Screening films with (10-10) faces for a target surface energy

The aim of this search is to find which of 10 films with (10-10) faces has a surface energy of 1.460 J/m², within 0.100 J/m². The surface energy is calculated for one candidate at a time with PBEsol in CP2K. The mean nearest-neighbour distance of each candidate is known from earlier calculations and is listed below.

```
candidate       crystal structure    film  mean nearest-neighbour distance (Å)
NbN(10-10)              NiAs type   5.1 Å                               2.1290
WB2(10-10)               P6_3/mmc   7.6 Å                               1.8914
RhPb(10-10)                P6/mmm  11.4 Å                               2.7688
Sc5AlN6(10-10)               P31m   5.4 Å                               2.0166
CdPbSe2(10-10)             P6_3mc   7.3 Å                               2.7066
YAl2N3(10-10)               P-3m1   8.1 Å                               1.9446
VP(10-10)               NiAs type   5.3 Å                               2.3355
Sr(10-10)                     hcp  10.8 Å                               4.1822
Nb2CN(10-10)                P-3m1  10.4 Å                               2.1666
WN(10-10)                wurtzite   5.0 Å                               1.9083
```

For films with (10-10) faces, a larger mean nearest-neighbour distance has mostly been accompanied by a lower surface energy in earlier results. This relation is used to direct the search.

The first candidate is WB2(10-10), whose surface energy comes out as 3.615 J/m². The result lies above the target. Accordingly, RhPb(10-10) was selected, whose mean nearest-neighbour distance of 2.7688 Å is larger. Its calculation yielded 1.179 J/m². The last two results, taken on a straight line, point to a mean nearest-neighbour distance of approximately 2.6676 Å. This is best matched among the remaining crystals by CdPbSe2(10-10), with 2.7066 Å. The result was 0.165 J/m². For CdPbSe2(10-10), the rule of thumb did not hold: the result moved away from the target. Evidently more than the mean nearest-neighbour distance is involved, and the search proceeds. Since the value falls short of the target, the next candidate was chosen with a smaller mean nearest-neighbour distance. This is WN(10-10), at 1.9083 Å, and the result was 1.473 J/m². The search ends with WN(10-10), whose value of 1.473 J/m² satisfies the target of 1.460 J/m². In total, four runs were required.